# Screening crystals that contain aluminium for a given minimum direct gap

The aim is to find which of 10 crystals that contain aluminium has a minimum direct gap of 4.0 eV, within 0.1 eV. The minimum direct gap is calculated for one candidate at a time with r2SCAN in VASP 6.6.1.

Values of the formation energy from earlier calculations are available for the candidates and are summarised below.

| candidate | structure | formation energy (eV/atom) |
|---|---|---|
| AlAsO4 | P3_121 | -2.213 |
| Lu2ScAlO6 | I4/m | -3.579 |
| Al3SbAsP | Imm2 | -0.491 |
| LaTa2AlO8 | C2 | -3.228 |
| Al3InAs2N2 | P-4m2 | -0.673 |
| Li2AlInTe4 | I-4 | -0.829 |
| AlGa2As2P | P3m1 | -0.542 |
| Zn4AlInO7 | P6_3/mmc | -2.021 |
| LaAl2AsO6 | R32 | -2.756 |
| GaAlN2 | Pmc2_1 | -1.183 |

Earlier results for crystals that contain aluminium show that those with a higher formation energy mostly have a smaller minimum direct gap. This was used to guide the choice.

1. Starting with LaAl2AsO6, the calculated minimum direct gap is 1.3 eV.
2. The result is too low, so a crystal with a lower formation energy is chosen next: Lu2ScAlO6, with -3.579 eV/atom. It gives 4.2 eV.
3. A straight line through the last two results puts the target at a formation energy of about -3.522 eV/atom. Of the crystals left, LaTa2AlO8 comes nearest, at -3.228 eV/atom, and gives 4.0 eV.

The search ends here, as this crystal fits the target. In total, three runs were made.